The biaxial strain in the (001) plane at which Si2GeSn (P-4m2) reaches a desired density

To find where the density of Si2GeSn (P-4m2) comes to 4.289 g/cm³, within 0.007 g/cm³, we vary the biaxial strain in the (001) plane and calculate each setting with LDA in VASP. Each candidate setting must come from this list: -1.5, -0.75, 0, +0.75 and +1.5 %.

The first run, at 0 %, gives 4.310 g/cm³. The value so far is too high. Since stretching a crystal usually lowers its density, the next run moves to +0.75 %, which gives 4.274 g/cm³. Neither 0 % nor +0.75 % hits the target within the tolerance, although these neighbouring settings bracket 4.289 g/cm³. The closest result belongs to +0.75 %, at 4.274 g/cm³. Drawing a straight line between the two gives an estimate of about +0.44 % for where the target lies.